Dependence of the band gap of GeN2 (Pa-3) on biaxial strain in the (001) plane

For GeN2 (Pa-3), the biaxial strain in the (001) plane is adjusted until the calculated band gap lies within 0.010 eV of 2.148 eV. All runs use PBEsol in the unnamed code. Calculations are available only at the following settings: 0, +0.5, +1 and +1.5 %.

Run 1: at +0.5 %, result 2.249 eV. Since the result lies above the target and one run fixes no direction, a further run is made at +1 %. It yields 2.154 eV. With this result the target of 2.148 eV is reached within the tolerance, and the search stops.